Identifying a crystal with a required ionisation energy among films with (110) faces that contain nitrogen

Which of 10 films with (110) faces that contain nitrogen has an ionisation energy of 3.76 eV within 0.10 eV? To answer this, candidates were calculated one after another using PBEsol as implemented in Quantum ESPRESSO. The following table lists, for each candidate, the mean nearest-neighbour distance established in earlier calculations.

```json
[
  {"candidate": "BN(110)", "crystal structure": "zinc blende", "film": "12.7 Å", "mean nearest-neighbour distance (Å)": 1.53},
  {"candidate": "Sc3AlInN5(110)", "crystal structure": "I4mm", "film": "4.4 Å", "mean nearest-neighbour distance (Å)": 2.08},
  {"candidate": "In2AsN(110)", "crystal structure": "–", "film": "9 Å, N at the surface", "mean nearest-neighbour distance (Å)": 2.29},
  {"candidate": "CdCN2(110)", "crystal structure": "I-42d", "film": "13.8 Å", "mean nearest-neighbour distance (Å)": 1.45},
  {"candidate": "YSc2N3(110)", "crystal structure": "I4/mmm", "film": "4.6 Å", "mean nearest-neighbour distance (Å)": 2.15},
  {"candidate": "NbN(110)", "crystal structure": "I4_1md", "film": "6.1 Å", "mean nearest-neighbour distance (Å)": 2.12},
  {"candidate": "Al2Ga5N7(110)", "crystal structure": "–", "film": "11 Å, Al at the surface", "mean nearest-neighbour distance (Å)": 1.89},
  {"candidate": "YScInN3(110)", "crystal structure": "I4mm", "film": "7.0 Å", "mean nearest-neighbour distance (Å)": 2.23},
  {"candidate": "Ga5In2N7(110)", "crystal structure": "–", "film": "11 Å, In at the surface", "mean nearest-neighbour distance (Å)": 1.96},
  {"candidate": "Y2Sc3N5(110)", "crystal structure": "I4/mmm", "film": "9.3 Å", "mean nearest-neighbour distance (Å)": 2.22}
]
```

Earlier results for films with (110) faces that contain nitrogen show that those with a larger mean nearest-neighbour distance mostly have a lower ionisation energy, and this trend was used to guide the choice of candidates. The first calculation, for NbN(110), yields an ionisation energy of 3.00 eV. This is too low, so a crystal with a smaller mean nearest-neighbour distance was chosen next: Ga5In2N7(110), with a mean nearest-neighbour distance of 1.96 Å. It gives 4.75 eV. Joining the last two points by a straight line suggests a mean nearest-neighbour distance of roughly 2.05 Å. We therefore calculated Sc3AlInN5(110) (2.08 Å), the closest of those left, obtaining 3.83 eV. This crystal is therefore the one sought, and the search ends here.